Crystals of three elements: finding a match for a target maximum zone-centre phonon frequency without LO shift

We're looking among 12 crystals of three elements for one with a maximum zone-centre phonon frequency without LO shift of 341 cm⁻¹, to within 20 cm⁻¹. We work through them one by one, using PBEsol in VASP. For each candidate, the bulk modulus is already known from earlier calculations, as shown in the table.

```
candidate	bulk modulus (GPa)
NaMg4Sc (F-43m)	34.4
Al3SbAs2 (P3m1)	64.2
LiScS2 (P-6m2)	64.4
TaSbO4 (Cmmm)	162.2
TaNb2N3 (R32)	346.6
HfPdSn (half-Heusler)	138.4
CdAg2S2 (P-3m1)	81.7
ScTaO4 (P2/c)	183.7
TiMoC2 (P4/mmm)	318.9
Li2CuI3 (P-3m1)	30.4
LiAlC (half-Heusler)	134.0
SrCa3O4 (R-3m)	111.4
```

Earlier results for crystals of three elements show that those with a higher bulk modulus mostly have a higher maximum zone-centre phonon frequency without LO shift. We can use that to guide the choice.

1. The first candidate is LiAlC, which gives 594 cm⁻¹.
2. Too high. Next is Li2CuI3, whose bulk modulus is lower at 30.4 GPa, and it gives 317 cm⁻¹.
3. From a straight line through the last two results, the target sits at about 39.4 GPa in bulk modulus. Nearest of the remaining candidates is NaMg4Sc (34.4 GPa), which gives 354 cm⁻¹.

So this is the crystal we were looking for.